Mean nearest-neighbour distance of ScAgF4 (P4/mmm) versus pressure: search for a target value

Runs with PBEsol in Quantum ESPRESSO determine at which pressure the mean nearest-neighbour distance of ScAgF4 (P4/mmm) comes to 2.0504 Å, within 0.0050 Å. Calculations are available only at 0, 4, 8 and 16 GPa.

We start at 0 GPa and obtain 2.1575 Å.

Because pressure usually brings the atoms closer together, a value that is too high points to the next setting, 4 GPa. It gives 2.1224 Å.

A straight line through the two latest results meets the target near 12.2 GPa, so 16 GPa is run next. It gives 2.0532 Å.

The result meets the target of 2.0504 Å within tolerance, so the search stops here, after three runs.